To settle which biaxial strain in the (100) plane yields a volume per atom of 10.396 Å³ for Hf2Ti3CN4 (C2/m), within 0.030 Å³, a series of LDA calculations was run in VASP 6.6.1. Because runs can only be performed at 0, +1, +2 and +3 %, the question comes down to choosing among these settings.

At 0 %, the opening run comes out at 10.149 Å³. It is known that stretching a crystal usually gives it more volume. Since the value found so far is too low, the search shifts accordingly to +2 %, where the result is 10.460 Å³. The target lies between the results at 0 % and +2 %, so the next run is made at +1 %, which falls between the two. It gives 10.303 Å³. The search closes without a match. The target of 10.396 Å³ lies between the results for +1 % and +2 %, two adjacent settings, but both miss by more than the tolerance allows. Of the pair, +2 % comes nearest with 10.460 Å³. Interpolating linearly between them puts the target at about +1.6 %.